## The change in volume per atom of bismuth-doped crystals and the search for a specified value

Which of 9 bismuth-doped crystals has a change in volume per atom of 2.12 %, to within 0.30 %? To answer this, candidates are calculated one after another with SevenNet-l3i5 in SevenNet 0.13.0. Values of the distance to the site's neighbours from earlier calculations are listed below for all candidates.

| candidate | crystal structure | defect | mean distance to neighbours (Å) |
|---|---|---|---|
| Ru3PbO8 | C2/m | Bi-doped, cell of 24 atoms | 2.2278 |
| SiGeSn2 | P3m1 | Bi-doped, cell of 32 atoms | 2.7583 |
| SiGe3O8 | P2 | Bi-doped, cell of 24 atoms | 2.1763 |
| SrO | rock salt | Bi-doped, cell of 32 atoms | 2.6287 |
| Si3Sn3N8 | P-6 | Bi-doped, cell of 28 atoms | 2.1632 |
| ThRh2Si2 | I4/mmm | Bi-doped, cell of 25 atoms | 2.7589 |
| SnPb2Se3 | P-3m1 | Bi-doped, cell of 24 atoms | 3.0208 |
| NbC | rock salt | Bi-doped, cell of 32 atoms | 2.3233 |
| LaAlO3 | R-3c | Bi-doped, cell of 40 atoms | 2.2595 |

Earlier results for bismuth-doped crystals show that those with a larger distance to the site's neighbours mostly have a smaller change in volume per atom. This guides the choice of candidates.

1. The first candidate is Bi-doped Si3Sn3N8, with a calculated change in volume per atom of 5.15 %.
2. As the result exceeds the target, the next candidate should have a larger distance to the site's neighbours. Bi-doped SrO, at 2.6287 Å, is chosen and yields 0.45 %.
3. The value is below the target. A smaller distance to the site's neighbours is therefore sought, and Bi-doped LaAlO3 (2.2595 Å) is calculated next, giving 6.99 %.
4. Since the result is too high, the search moves to a larger distance to the site's neighbours. The candidate Bi-doped NbC, whose distance to the site's neighbours is 2.3233 Å, gives 2.14 %.

This crystal therefore meets the target of 2.12 %, and the search concludes after four runs.